This entry finds the biaxial strain in the (0001) plane at which the Fermi velocity of TiTaC2 (R-3m) reaches 6.958 ×10⁵ m/s, within 0.030 ×10⁵ m/s. Calculations with PBEsol in VASP supply each value. Only the settings -3, -1.5, 0, +1.5 and +3 % are available for this search.

The initial setting is 0 %, and the result is 6.767 ×10⁵ m/s. The result lies below the target. A second run at +3 % shows the direction and gives 6.354 ×10⁵ m/s. By a linear estimate from the last two runs, the target lies at about -1.4 %. At the nearest setting, -1.5 %, the result is 6.886 ×10⁵ m/s. Continuing the same way, the search tries -3 %, which yields 6.972 ×10⁵ m/s. This meets the target of 6.958 ×10⁵ m/s within the tolerance, so no further run follows.